Which of 11 crystals of four elements has an elastic constant C11 of 322.40 GPa, within 10.00 GPa? We calculated the elastic constant C11 one candidate at a time with PET-OMat-S in UPET 0.3.1.

Earlier calculations give the mean nearest-neighbour distance of each candidate, listed below.

| candidate | mean nearest-neighbour distance (Å) |
|---|---|
| Cs3SbAsCl9 (P3m1) | 2.8016 |
| MnFe2Ni12Pd (R-3m) | 2.5022 |
| TiV2MoN4 (P3m1) | 2.0935 |
| ScAl2InN4 (R-3m) | 2.1395 |
| MnCoNiGe (F-43m) | 2.4981 |
| LiAlCuAu (F-43m) | 2.6384 |
| Cr4AlPbC2 (P-6m2) | 2.1997 |
| Y2ScInN4 (R-3m) | 2.3653 |
| ZrHfAl2Au2 (P-62m) | 2.6983 |
| Al6Co3PtRu2 (P4/mmm) | 2.5250 |
| Fe2SnPbO6 (R3) | 2.0522 |

For crystals of four elements, earlier results show a lower elastic constant C11 mostly where the mean nearest-neighbour distance is larger, so this trend guides the search.

The search began with Al6Co3PtRu2, with a result of 243.57 GPa.

Since the result is too low, we chose Y2ScInN4, whose mean nearest-neighbour distance is smaller at 2.3653 Å, and obtained 315.41 GPa.

At 315.41 GPa, Y2ScInN4 meets the target, which completes the search.